Finding a target maximum zone-centre phonon frequency without LO shift among crystals of space group P-6m2

Goal: a maximum zone-centre phonon frequency without LO shift of 365 cm⁻¹, within 20 cm⁻¹. Candidates: 9 crystals of space group P-6m2. Method: PBEsol in VASP, one candidate per run. The table lists the volume per atom for each candidate. These values come from earlier calculations.

```
candidate  volume per atom (Å³)
Zr2TaNbN4                  11.1
RhRu3                      13.4
Ni3Ge2                     12.7
Al2CO                      10.5
Mg3ZnS4                    20.4
PtRu5                      13.6
Fe2AsI                     17.6
Ta4NbP5                    15.5
Cu2SnBi                    19.7
```

Earlier results for crystals of space group P-6m2 give a useful rule. A larger volume per atom mostly comes with a lower maximum zone-centre phonon frequency without LO shift. So the volume per atom guides the choice.

The search begins with PtRu5, which gives 272 cm⁻¹.

Too low. We move to a smaller volume per atom and pick Zr2TaNbN4, whose volume per atom is 11.1 Å³. This gives 661 cm⁻¹.

A straight line through the last two results reaches the target at a volume per atom near 13.0 Å³. The closest candidate still left is Ni3Ge2 (12.7 Å³), which gives 346 cm⁻¹.

This crystal meets the target of 365 cm⁻¹. The search ends after three runs.